Crystals that contain zinc: screening for a given minimum direct gap

I looked for a crystal among 12 crystals that contain zinc with a minimum direct gap of 0.4 eV, give or take 0.1 eV. Each candidate was calculated in turn with LDA (VWN) in FLEUR. I used structures that had already been relaxed with PBEsol. This table gives the mean atomic mass of each candidate, known before the search.

```
candidate,structure,mean atomic mass (u)
ZnCd2F6,P-3m1,44.91
MgZnO2,P3m1,30.42
MgZnO2,R-3m,30.42
ZnCd3Se4,P-43m,89.81
ZnCd2SeS2,Imm2,72.22
CaZn2P2,P-3m1,46.56
MgZnHgS3,P3m1,64.41
Ba2ZnN2,I4/mmm,73.61
ZnO,rock salt,40.69
Zn5HgS6,P3m1,59.99
Mg3ZnF8,Cmmm,24.19
Hf2ZnCdO6,R3,63.08
```

Earlier results for crystals that contain zinc show that those with a higher mean atomic mass mostly have a smaller minimum direct gap. I used this to guide the choice.

For Zn5HgS6, the first one I calculated, the minimum direct gap is 0.8 eV.

That is too high, so next is a crystal with a higher mean atomic mass: MgZnHgS3, with 64.41 u. It gives 0.8 eV.

Above the target, so I went to a higher mean atomic mass. Ba2ZnN2 (73.61 u) gives 0.4 eV.

That is close enough to 0.4 eV, so the search ends with this crystal.